Adjustment of share of Zn replaced by Mg to reach the required mean nearest-neighbour distance of ZnO (zinc blende)

The task is to determine the share of Zn replaced by Mg that brings the mean nearest-neighbour distance of ZnO (zinc blende) to 1.9396 Å within 0.0006 Å. All runs use LDA in GPAW. The accessible settings are limited to 0, 25, 50, 75 and 100 %.

Starting at 50 %, the calculation gives 1.9454 Å.
The result is above the target. A second run at 25 % is needed to see which way to go, and it gives 1.9414 Å.
The step was too small. Going further, to 0 %, gives 1.9382 Å.
The results for the adjacent settings 0 % and 25 % enclose 1.9396 Å, yet each lies outside the tolerance. The closest result belongs to 0 % and amounts to 1.9382 Å. Joining the two results by a straight line gives an estimate of about 11 % for the target.